We wish to determine the pressure for which Al2InAs2P (I-4m2) has a minimum direct gap of 1.21 eV, allowing a tolerance of 0.01 eV. Each trial is a calculation with PBEsol, carried out in the unnamed plane-wave code. The admissible settings for a run are 0, 0.5, 1 and 2 GPa. No other values can be treated.

The first run, at 0 GPa, gives 1.18 eV. The first run was placed at one end of the range of settings, and its result came out too low. Only settings on one side are left to try, so the search moves to 1 GPa, which gives 1.23 eV.

A linear estimate from the last two results places the target near 0.60 GPa. We therefore run at 0.5 GPa, the nearest setting available, and obtain 1.21 eV. This agrees with the target within the tolerance, and the search concludes.

The runs described above are collected in the following table, in the order in which they were carried out.

```
pressure (GPa)  minimum direct gap (eV)
0                                  1.18
1                                  1.23
0.5                                1.21
```